## Finding the biaxial strain in the (001) plane that gives SnSiO4 (I4_1md) a target minimum direct gap

At what biaxial strain in the (001) plane does SnSiO4 (I4_1md) reach a minimum direct gap of 3.47 eV, within 0.02 eV? I worked it out with r2SCAN calculations in VASP 6.6.1. My runs are limited to -2.4, -1.2, 0, +1.2 and +2.4 %, with nothing in between.

First I tried 0 %. That gives 3.26 eV. That falls short of the target. With only one run the direction is unknown, so I checked +2.4 %, which gives 3.08 eV. The straight line through the last two results hits the target around -2.8 %. The closest setting is -2.4 %, and that gives 3.48 eV. Since this is within the tolerance, I ended the search here.